Among 14 crystals that contain cadmium, we seek a bulk modulus of 23.6 GPa, allowing a deviation of 2.0 GPa. Calculations with PET-OMAD-S in UPET 0.3.1 proceed one candidate at a time. Previous calculations provide the mean nearest-neighbour distance of all candidates, and the following table summarizes them.

| candidate | structure | mean nearest-neighbour distance (Å) |
|---|---|---|
| BaCd | CsCl type | 3.5957 |
| Li2MgCd | F-43m | 2.8942 |
| Zn4CdSe4S | R3m | 2.4223 |
| Al2CdS4 | I-4 | 2.2995 |
| MgCdSeS | I2_12_12_1 | 2.5017 |
| Zn2CdS3 | P3m1 | 2.3479 |
| Na2Cd3Se2S2 | Cmm2 | 2.6188 |
| Be2CdS3 | I-4m2 | 2.1810 |
| Cd4Hg2Se5S | P3m1 | 2.6133 |
| CdAg2GeSe4 | I-42m | 2.4790 |
| CdCl2 | Pnnm | 2.5937 |
| InCdAsS | R3m | 2.5594 |
| CdPtTeSe | P4/mmm | 2.7798 |
| MgCd4Te3Se2 | Imm2 | 2.7202 |

The choice of the next candidate follows a trend seen in earlier results for crystals that contain cadmium: a larger mean nearest-neighbour distance mostly comes with a lower bulk modulus.

For CdAg2GeSe4, our first candidate, the calculation yields 53.6 GPa. Too high a value calls for a larger mean nearest-neighbour distance. With 2.8942 Å, Li2MgCd fits, and its calculation yields 32.0 GPa. Since the result exceeds the target, the next candidate has a larger mean nearest-neighbour distance. We take BaCd (3.5957 Å) and find 23.2 GPa. This is the crystal the search looks for, and the search ends after three runs.